## HfN (rock salt): solving for the biaxial strain in the (111) plane at a wanted Fermi velocity

For HfN (rock salt), I searched for the biaxial strain in the (111) plane that gives a Fermi velocity of 10.58 ×10⁵ m/s within 0.02 ×10⁵ m/s, using PBE in FLEUR. The structures had been relaxed with PBEsol beforehand. The setting can only take the values 0, +1.2, +2.4 and +3.6 %.

A first run at 0 % yields 10.94 ×10⁵ m/s.

Result of the first run is too high, and it was taken at the outermost setting. The search therefore continues on the only side left, with +1.2 %, giving 10.74 ×10⁵ m/s.

Fitting a line through the last two results puts the target near +2.2 %. I ran the nearest setting, +2.4 %: 10.68 ×10⁵ m/s.

From a linear estimate the target lies at about +4.4 %, so next is +3.6 %, the closest available. It gives 10.59 ×10⁵ m/s.

That is close enough to 10.58 ×10⁵ m/s to be within the tolerance, so no further runs are needed.